For Ga5In2As7 (Cm), we vary the biaxial strain in the (100) plane until the in-plane stress matches 1.567 GPa within 0.300 GPa. All runs use PET-MAD-S 1.6 in UPET. The available settings are limited to -2.4, -1.2, +1.2 and +2.4 %.

At -2.4 %, the first calculation yields -3.056 GPa.

We know that more stretching needs more tensile stress. As the present value is too low, the search continues with -1.2 % and obtains -1.444 GPa.

A straight line through the last two runs reaches the target at about +1.0 %. The nearest available setting is +1.2 %, which gives 1.483 GPa.

This lies within the tolerance of the target, and the search ends here.